**Pressure needed to reach a target density in YAgO2 (P6_3/mmc)**

The task is to find the pressure at which YAgO2 (P6_3/mmc) has a density of 6.06 g/cm³, to within 0.04 g/cm³. The calculations use PBEsol in the unnamed plane-wave code. The runs were limited to 0, 4, 8, 12 and 16 GPa, and any answer has to be chosen from among these settings.

The search starts at 0 GPa, and the value there is 5.88 g/cm³. Because pressure raises the density, a result that is too low tells us which side to search on. The next run uses 4 GPa and gives 6.08 g/cm³. The run at 4 GPa gives 6.08 g/cm³, which meets the target. In total the search needed two runs. Between the calculated points, an interpolation places exactly 6.06 g/cm³ at roughly 3.60 GPa.